**Volume per atom of crystals that contain bismuth: selection of a candidate**

The aim is to find which of 16 crystals that contain bismuth has a volume per atom of 17.074 Å³, within 0.800 Å³. The volume per atom is calculated for one candidate at a time with PBEsol in GPAW 26.7.0.

Each candidate is listed below with its known mean atomic mass.

<table>
<tr><th>candidate</th><th>structure</th><th>mean atomic mass (u)</th></tr>
<tr><td>Ga2InBi3</td><td>P-3m1</td><td>146.9</td></tr>
<tr><td>Al3BiSbAs</td><td>P3m1</td><td>81.1</td></tr>
<tr><td>AlInBiAs</td><td>Pmm2</td><td>106.4</td></tr>
<tr><td>CuBiO2</td><td>R-3m</td><td>76.1</td></tr>
<tr><td>Bi2Sb2P3Br3</td><td>Cm</td><td>99.4</td></tr>
<tr><td>Bi2Se</td><td>I4_1/amd</td><td>165.6</td></tr>
<tr><td>RhBi</td><td>NiAs type</td><td>155.9</td></tr>
<tr><td>NaBeBi</td><td>P6_3/mmc</td><td>80.3</td></tr>
<tr><td>Sr4BiSb</td><td>I4mm</td><td>113.5</td></tr>
<tr><td>Li2NbBiSe6</td><td>P4/m</td><td>79.0</td></tr>
<tr><td>Rb2AgBiF6</td><td>Fm-3m</td><td>60.2</td></tr>
<tr><td>Mg3Cu3Bi4</td><td>P-43m</td><td>109.9</td></tr>
<tr><td>KBiO3</td><td>cubic perovskite</td><td>59.2</td></tr>
<tr><td>Cs2CuBiBr6</td><td>Fm-3m</td><td>101.8</td></tr>
<tr><td>Bi4Te3</td><td>C2/m</td><td>174.1</td></tr>
<tr><td>MgBi2O6</td><td>P-42_1m</td><td>59.8</td></tr>
</table>

The choice was guided by earlier results for crystals that contain bismuth, in which a higher mean atomic mass mostly comes with a larger volume per atom.

The first candidate is Mg3Cu3Bi4, with a volume per atom of 26.125 Å³. Since the value is too high, the next candidate should have a lower mean atomic mass. MgBi2O6 (59.8 u) is chosen and gives 13.134 Å³. A straight line through the last two results puts the target at a mean atomic mass of about 75.0 u. Of the candidates left, CuBiO2 comes nearest, with 76.1 u, and it gives 17.101 Å³. This crystal is therefore the one that was looked for.